## Screening elastic constants C12 of crystals of space group P3m1

The aim is an elastic constant C12 of 19.8 GPa, within 4.0 GPa, among 12 crystals of space group P3m1. Each candidate gets its own MACE-MPA-0+D3(BJ) calculation in MACE 0.3.16. Mean nearest-neighbour distances for each candidate, from earlier calculations:

| candidate | mean nearest-neighbour distance (Å) |
|---|---|
| In4Te2SeS | 2.720 |
| GaAlN2 | 1.908 |
| Sn4TeS7 | 2.603 |
| Ga3In5S8 | 2.471 |
| Bi2TeSe | 3.015 |
| In4SbAs2P | 2.637 |
| Sn5SeS9 | 2.585 |
| MgZnCd2Se4 | 2.559 |
| AlGaInSb3 | 2.678 |
| SiSeS | 2.357 |
| Zn2Cd4SeS5 | 2.454 |
| Si4SnC5 | 1.905 |

For crystals of space group P3m1, past results show a larger mean nearest-neighbour distance usually together with a lower elastic constant C12. Candidates are picked accordingly. A first calculation on AlGaInSb3 returns 35.9 GPa. With the value too high, In4Te2SeS comes next for its larger mean nearest-neighbour distance of 2.720 Å, and it gives 18.5 GPa. Found it. This crystal meets the tolerance after two runs.